**Finding, among crystals that contain germanium, a crystal that meets a required formation energy**

This section follows a search among 9 crystals that contain germanium for a formation energy of -1.31 eV/atom, within 0.06 eV/atom, in which the candidates are calculated one at a time with PBE in the unnamed code.

For each of the candidates, the volume per atom has been determined in previous calculations. The values are as follows.

| candidate | structure | volume per atom (Å³) |
|---|---|---|
| TiGe3O8 | Immm | 10.006 |
| NbWSi2Ge2 | Amm2 | 15.068 |
| GeSnTe2 | Cm | 30.741 |
| FeCo3Si3Ge | R3 | 11.329 |
| Ge11C | P3m1 | 21.897 |
| TiGe2 | Immm | 16.355 |
| ZnCdGeO4 | Pmma | 12.168 |
| Ta3SiGe5 | C2 | 16.107 |
| Ti3SiGe4 | P-43m | 24.639 |

Among crystals that contain germanium, a larger volume per atom has mostly gone together with a higher formation energy in earlier results. The search makes use of this tendency.

We begin with Ta3SiGe5, for which the calculation gives -0.25 eV/atom. Since the result exceeds the target, we turn to a smaller volume per atom and take TiGe3O8, with 10.006 Å³, which gives -1.92 eV/atom. On a linear estimate from the last two results, the target corresponds to a volume per atom of roughly 12.235 Å³. The closest remaining candidate is ZnCdGeO4, at 12.168 Å³, which yields -1.34 eV/atom. This meets the target -1.31 eV/atom within the tolerance, and the search among the crystals concludes after three runs.